Calculations with rev-vdW-DF2, performed in VASP 6.6.1, were used to establish at which biaxial strain in the (0001) plane the in-plane stress of CdCl2 (R-3m) came to 0.67 GPa within a tolerance of 0.09 GPa. The calculations were restricted to -1.5, -0.75, +0.75 and +1.5 %, and no other settings were available.

The first run, at −1.5 %, gave −1.02 GPa.
The current value was too low, and because more stretching needs more tensile stress, the search turned to the side this implied. At −0.75 % the result was −0.50 GPa.
Drawing a straight line through the two most recent results gave an estimate of about +0.94 %. At +0.75 %, the nearest setting available, the value was 0.48 GPa.
The direction of the last step was correct, but the target had not yet been reached. A run at +1.5 % gave 0.94 GPa.
Although the settings +0.75 % and +1.5 % were neighbours whose results enclosed the target of 0.67 GPa, neither result fell within the tolerance. The nearest value, 0.48 GPa, came from +0.75 %. A linear estimate between the two put the target at about +1.06 %.